Among 11 films with (10-10) faces, we look for one whose electron affinity equals 4.58 eV within 0.06 eV. VASP calculates the electron affinity at the PBE level for one candidate at a time. The following table gives the band gap of the candidates, taken from earlier calculations.

```
candidate,crystal structure,film,band gap (eV)
GaAs(10-10),wurtzite,3.5 Å,1.619
Sc2GaN3(10-10),P-3m1,10.9 Å,1.065
Mg3Te2Se(10-10),P6_3mc,11.7 Å,2.137
GaN(10-10),wurtzite,13.9 Å,1.471
GaSb(10-10),wurtzite,3.8 Å,1.122
Al5GaN6(10-10),P31m,9.4 Å,2.754
ScInO3(10-10),P6_3/mmc,9.0 Å,1.431
BP(10-10),wurtzite,5.5 Å,0.940
CuCl(10-10),wurtzite,6.6 Å,1.200
AlIn5N6(10-10),P31m,5.3 Å,0.260
LiCl(10-10),wurtzite,3.4 Å,5.999
```

For films with (10-10) faces, earlier results link a larger band gap to a smaller electron affinity in most cases, and the search follows this trend.

The first calculation, for CuCl(10-10), returns an electron affinity of 3.97 eV.

That is too low, so the next candidate has a smaller band gap: AlIn5N6(10-10), at 0.260 eV. It gives 4.71 eV.

The straight line through the two latest results hits the target near a band gap of 0.425 eV. BP(10-10), at 0.940 eV, is the nearest remaining choice and returns 4.51 eV.

The search ends without a match. The results so far and the search rule put the wanted crystal at a band gap between 0.260 eV and 0.940 eV, but no untried candidate falls in that range. The closest result belongs to BP(10-10), at 4.51 eV.